Required thickness of a film with (100) faces for a given ionisation energy of Al2InSb3 (I-4m2)

I want to know at what thickness of a film with (100) faces the ionisation energy of Al2InSb3 (I-4m2) comes to 5.18 eV, within 0.01 eV, and I determine this from r2SCAN+D4 calculations run in VASP 6.6.1. All structures used here had already been relaxed with r2SCAN. The settings open to me are 4.4, 6.7, 8.9 and 11.1 Å. Nothing in between can be run.

At 11.1 Å the result is 4.93 eV. I began at one end of the available settings. The value was too low, so the only settings left to try were on one side, and I continued with 8.9 Å. It gave 4.97 eV. That step went the right way but not far enough, so I moved on to 4.4 Å. It gives 5.18 eV. That meets the target within tolerance. I ended the search after three runs.